Candidates from 8 crystals of two elements are calculated one by one with r2SCAN+SOC in the unnamed code until one has a density of states at the Fermi level of 0.104 states/eV per atom within 0.004 states/eV per atom.

The known mean atomic mass of the candidates is as follows:

| candidate | structure | mean atomic mass (u) |
|---|---|---|
| ScBi | rock salt | 126.97 |
| NbP | WC type | 61.94 |
| ScP | rock salt | 37.97 |
| ScSb | rock salt | 83.36 |
| GaSn | wurtzite | 94.22 |
| MgAg3 | P6_3/mmc | 86.98 |
| MgZn2 | cubic Laves | 51.69 |
| ScAs | rock salt | 59.94 |

The choice uses the trend found earlier for crystals of two elements: a higher mean atomic mass mostly comes with a higher density of states at the Fermi level.

1. For the first candidate, ScBi, the density of states at the Fermi level is 0.186 states/eV per atom.
2. Too high. The next candidate has a lower mean atomic mass: MgAg3, at 86.98 u, gives 0.215 states/eV per atom.
3. The result for MgAg3 runs against the rule of thumb and lies further from the target, so more than the mean atomic mass matters. We continue. Being too high, the result calls for a lower mean atomic mass. ScAs, with 59.94 u, gives 0.107 states/eV per atom.

The search therefore ends here, with this crystal as the one sought.